This study seeks the share of Cd replaced by Zn that brings the volume per atom of Cd5Se2S3 (Cm) to 22.75 Å³, within 0.30 Å³, by means of PBE calculations with the unnamed plane-wave code. Calculations could be carried out only at 0, 40, 60, 80 and 100 %.

The first run, at 100 %, gives 21.46 Å³. A result that is too low at the outermost setting leaves only one direction open. The subsequent run therefore used 80 %, for which the value was 22.55 Å³. This value lies within the tolerance, and the search therefore ends after two runs.